**Search for a target shear modulus in a set of crystals that contain niobium**

This brief records a search among 10 crystals that contain niobium for a shear modulus of 69.70 GPa (tolerance 6.00 GPa). Each candidate is calculated in turn with UPET at the PET-OMat-S level.

The table below lists the formation energy of each candidate, taken from previous calculations.

```
candidate   structure  formation energy (eV/atom)
TaNb5N6         P-62m                       -1.08
Ti2TaNbSi4       Pmmm                       -0.39
Nb4FeS8         F-43m                       -0.90
Zr3Nb3SnSb         R3                       -0.27
NbWSi           P-62m                       -0.42
TiTaNbN3        P-62m                       -1.29
TiNbC2         P4/mmm                       -0.73
Ta2NbCN2         Ima2                       -0.89
YNbN2        P6_3/mmc                       -1.49
TiNbWC2           R3m                       -0.50
```

The selection is guided by a trend seen in earlier results for crystals that contain niobium: those with a higher formation energy tend to have a lower shear modulus.

TiNbWC2 is calculated first. Its shear modulus is 128.08 GPa. Since the value exceeds the target, the next candidate has a higher formation energy. This is Zr3Nb3SnSb (-0.27 eV/atom), which yields 26.88 GPa. The straight line through the two most recent results reaches the target near a formation energy of -0.37 eV/atom. Ti2TaNbSi4, with -0.39 eV/atom, is the closest candidate left. Its result is 56.74 GPa. Drawing a straight line through the last two points gives a formation energy of approximately -0.44 eV/atom. Among the candidates not yet calculated, NbWSi (-0.42 eV/atom) is nearest, and it gives 110.18 GPa. For the target of 69.70 GPa, the formation energy should lie between -0.42 eV/atom and -0.39 eV/atom, according to the results obtained and the rule applied throughout the search. No untried candidate falls within that window, and the search therefore ends here without a result. The closest value, 56.74 GPa, was found for Ti2TaNbSi4.